Biaxial strain in the (0001) plane as a control on the minimum direct gap of Mo2Te3Se (P3m1)

This section traces a search for the biaxial strain in the (0001) plane at which the minimum direct gap of Mo2Te3Se (P3m1) equals 0.766 eV, within 0.010 eV, based on SCAN calculations performed in GPAW. The geometries were taken from an earlier relaxation with rev-vdW-DF2. Calculations are available only at the following settings: -0.75, 0, +0.75 and +1.5 %.

At 0 %, the initial run returns 0.865 eV. The value lies above the target. Since one run alone cannot show the direction, we try +1.5 % next and obtain 0.734 eV. Because the target falls between the results at 0 % and +1.5 %, the next choice is +0.75 %, lying in between, which returns 0.797 eV. It is not possible to reach 0.766 eV within the tolerance with the available settings. The two neighbouring settings +0.75 % and +1.5 % give results on either side of it, the closer being +0.75 % at 0.797 eV. Taking a straight line between them, the target would correspond to about +1.12 %.